The task is to identify which of 12 crystals that contain yttrium has a transverse speed of sound of 3.33 km/s within 0.09 km/s. Candidates are calculated one after another with MACE-MPA-0, using MACE.

The candidates are listed below together with their mean nearest-neighbour distance, taken from earlier calculations.

```
candidate    structure  mean nearest-neighbour distance (Å)
LaYH2O2         P4/nmm                                2.328
YTaW3Mo            R3m                                2.840
Y2Sc2InN5           P1                                2.298
Y2Re4SiGeC2       Amm2                                2.212
LuYS3              R32                                2.687
KYHf2O6         P4/mmm                                2.203
YScInN3           Pmmm                                2.313
Y2Si3O9       P6_3/mcm                                1.735
YBiTeO2           I4mm                                2.520
KYSO              P2/m                                2.578
Y3In2N5           R-3m                                2.408
YScAl2O6         P-3m1                                1.936
```

Among crystals that contain yttrium, earlier results indicate that the transverse speed of sound is mostly lower where the mean nearest-neighbour distance is larger. This trend was used in selecting candidates.

The search is started with Y2Sc2InN5, which gives 4.54 km/s.

This result is too high, so a crystal with a larger mean nearest-neighbour distance is taken next: LuYS3, with a mean nearest-neighbour distance of 2.687 Å. It gives 2.36 km/s.

Based on a straight line through the last two values, the target lies at a mean nearest-neighbour distance of approximately 2.514 Å. The closest candidate not yet calculated is YBiTeO2, at 2.520 Å, and its result is 2.03 km/s.

The rule of thumb is not followed by YBiTeO2, whose result moved away from the target. Factors other than the mean nearest-neighbour distance therefore play a role, and the search is continued. As the value falls short of the target, a candidate with a smaller mean nearest-neighbour distance is chosen, namely LaYH2O2 (2.328 Å), which yields 3.36 km/s.

This crystal is thus the one sought, and no further candidates were calculated. In total, four runs were made.